Selecting one of the crystals that contain lithium by its transverse speed of sound

Which of 14 crystals that contain lithium reaches a transverse speed of sound of 2.090 km/s, within 0.070 km/s? To answer this, I computed the transverse speed of sound of one candidate at a time with SevenNet-l3i5 in SevenNet.

Table 1 lists the volume per atom of each candidate, taken from earlier calculations.

```
candidate,structure,volume per atom (Å³)
Li4TiS3O,Cmc2_1,16.94
Li2Al3AgO6,C2/m,9.51
LiInSe2,P-4m2,27.09
LiInO,P4/mmm,13.46
NaLiTi4O6,P-3m1,9.92
LiMg2Au,P-3m1,18.68
Li4ZrTiO6,C2,9.68
LiBiO3,R-3,13.07
NaLiY2Se4,Cm,24.70
LiGa2CuSe4,I-4,23.19
CsLiWO4,F-43m,22.85
LiInS2,I4_1/amd,19.36
Li2TaNbSe6,R-3,21.94
LiTlAg2,I4/mmm,19.08
```

Earlier results for crystals that contain lithium show that those with a larger volume per atom mostly have a lower transverse speed of sound. I used this trend to guide the choice of candidates.

I started the search with Li4ZrTiO6, whose transverse speed of sound came out as 3.970 km/s. The result lies above the target, which calls for a larger volume per atom. I took LiGa2CuSe4, at 23.19 Å³, and its calculation gave 2.012 km/s. A straight line through the last two results puts the target at a volume per atom of about 22.65 Å³. Of the remaining candidates, CsLiWO4 comes closest, at 22.85 Å³, and it gave 1.665 km/s. The calculation for CsLiWO4 departs from the rule of thumb, moving away from the target. Other factors besides the volume per atom evidently play a role. I proceeded with the search. Since the result is below the target, the next candidate was LiInS2, with a smaller volume per atom of 19.36 Å³. This gave 2.726 km/s. Drawing a straight line through the two most recent points, I expect the target at a volume per atom of roughly 21.45 Å³. I therefore calculated Li2TaNbSe6, whose volume per atom of 21.94 Å³ is the closest left, and obtained 2.073 km/s. With this result inside the tolerance, I identified this crystal as the one sought.